## Searching among crystals that contain selenium for a given volume per atom

To find which of 13 crystals that contain selenium has a volume per atom of 25.74 Å³ within 0.30 Å³, candidates are calculated one at a time with PBE in the unnamed plane-wave code. Below, each candidate is listed with its mean atomic mass, which is known beforehand.

| candidate | structure | mean atomic mass (u) |
|---|---|---|
| GaAuGeTe3Se | P1 | 114 |
| NaLuSeS | I4_1md | 77 |
| Li2GeSeS2 | Cc | 38 |
| ZnCdSe2 | Pmn2_1 | 84 |
| AlGaAg2Se4 | Ama2 | 79 |
| Cd5Se4S | Imm2 | 91 |
| Cd3Hg3Se5S | P3m1 | 114 |
| Zn3Cd3Se2S4 | P3m1 | 68 |
| Ta4InTe4Se4 | F-43m | 128 |
| ZnNiSe2 | R-3m | 71 |
| Mg2ZnCdSe4 | Cm | 68 |
| GdTlTeSe | R3m | 142 |
| NaLiSb2Se4 | Pmm2 | 74 |

The choice is guided by a trend seen in earlier results for crystals that contain selenium: those with a higher mean atomic mass mostly show a larger volume per atom.

Starting with GaAuGeTe3Se, the volume per atom comes out at 30.50 Å³. To bring the value down, a crystal with a lower mean atomic mass is chosen: AlGaAg2Se4, at 79 u. It gives 25.86 Å³. This is the crystal the search was looking for, found after two runs.